**Which of the crystals of space group R-3m has the formation energy we want**

Out of 9 crystals of space group R-3m, we want the one with a formation energy of -0.82 eV/atom, give or take 0.07 eV/atom. Each candidate gets its own r2SCAN+D3(BJ) run in GPAW. We already know the volume per atom of each candidate from earlier calculations. Here they are.

```
candidate,volume per atom (Å³)
CsRbH2,28.9
Sr2N,29.3
AgBiF4,15.4
In2S3,22.3
In2Se3,25.3
LiBiF4,13.5
Bi2Te3,34.8
B4PN3,11.1
Li3Ga2,14.6
```

Here is a useful trend. Among crystals of space group R-3m, when the volume per atom is larger, the formation energy is mostly higher too. Earlier results show this. We follow it.

Let's begin with Li3Ga2. We get -0.37 eV/atom.

Too high. So next we want a smaller volume per atom. That's B4PN3, at 11.1 Å³. It gives -0.80 eV/atom.

-0.80 eV/atom for B4PN3. That's close enough to -0.82 eV/atom, and we stop after two runs.